A search among crystals of space group Fdd2 for a given minimum direct gap

Which of 13 crystals of space group Fdd2 has a minimum direct gap of 6.6 eV, within 0.1 eV? The minimum direct gap is calculated for one candidate at a time with r2SCAN in GPAW 26.7.0. Known beforehand is the mean atomic mass of every candidate:

```
candidate  mean atomic mass (u)
Sr3P4                        55
Sr3As4                       80
P2O5                         20
Cs2Se                       115
Au2S3                        98
TiP2S6                       34
P2Se5                        65
Ba3P4                        77
NaBiTe2                     122
In2O3                        56
HfP2S6                       48
ZrP2S6                       38
As2O3                        40
```

Earlier results for crystals of space group Fdd2 show that a higher mean atomic mass mostly goes with a smaller minimum direct gap. This guides the choice among the candidates.

The first candidate is Cs2Se. Its minimum direct gap comes out at 2.5 eV. The result is below the target, so a crystal with a lower mean atomic mass comes next. This is ZrP2S6, with 38 u. Its result is 2.4 eV. Against the rule of thumb, ZrP2S6 moved the result further from the target. The mean atomic mass alone does not settle it. The search continues. To raise the value, a crystal with a lower mean atomic mass is taken: P2O5, at 20 u. Its result is 6.6 eV. This is the crystal that was sought. The search ends.